### Solution: a crystal among crystals of four elements with a set mean nearest-neighbour distance

Problem: find a crystal among 9 crystals of four elements with a mean nearest-neighbour distance of 2.4646 Å, within 0.0300 Å. Method: calculate the mean nearest-neighbour distance with PBEsol in VASP 6.6.1, candidate by candidate. For all candidates, the mean atomic mass is known in advance:

```
candidate          mean atomic mass (u)
ZrTiSe2S2 (Cmmm)                   60.2
NbMnAlCo (F-43m)                   58.4
Sr2CdTeO6 (C2/m)                   51.1
ScAl2B3N6 (P31m)                   17.9
TaW2MoP4 (Amm2)                    96.1
YbGdAl2O6 (P-3m1)                  48.0
Hf2WSiO8 (I-4m2)                   58.1
In2AgAu2Pd5 (Pm)                  126.4
In2CuAuTe4 (I-4)                  125.1
```

In crystals of four elements, as earlier results show, the mean nearest-neighbour distance is mostly larger where the mean atomic mass is higher. This points to which candidate to take.

For the first candidate, In2AgAu2Pd5, the calculation gives 2.7432 Å. The value exceeds the target, which points to a crystal with a lower mean atomic mass. TaW2MoP4 has 96.1 u, and its calculation gives 2.4564 Å. Its value matches the target of 2.4646 Å within the tolerance, and the search stops after two runs.